### Tuning the density of states near the Fermi level of FeCo2Ni2 (C2/m) by thickness of a film with (100) faces

At which thickness of a film with (100) faces does the density of states near the Fermi level of FeCo2Ni2 (C2/m) reach 1.20 states/eV per atom, within 0.01 states/eV per atom? I answer this question with calculations using PBEsol in VASP 6.6.1. Calculations are available only at the following settings: 3.5, 7.1, 10.6 and 14.2 Å.

The run at 10.6 Å, with which I began, gives 1.18 states/eV per atom. The result falls short of the target. To learn which way to proceed, I ran a second calculation at 7.1 Å, with the result 1.20 states/eV per atom. That is close enough to 1.20 states/eV per atom, and the search is complete.